The question was which strain along [11-20] under uniaxial stress gave AlN (wurtzite) a minimum direct gap of 3.795 eV, within 0.010 eV. It was answered with calculations using PBE in VASP. The set of settings at which runs could be made was restricted to 0, +1.2, +2.4 and +3.6 %.

The search began at +1.2 %, which gave 3.969 eV. As the value exceeded the target and one run could not show the direction, a second run was made at 0 %. It returned 4.056 eV. From the last two runs, a linear estimate placed the target near +3.6 %. The nearest available setting, +3.6 %, gave 3.791 eV. The target was reached at +3.6 %, with 3.791 eV, after three runs.

Each run from the steps above appears in the table below, listed in the order of execution.

| strain (%) | minimum direct gap (eV) |
|---|---|
| 1.2 | 3.969 |
| 0 | 4.056 |
| 3.6 | 3.791 |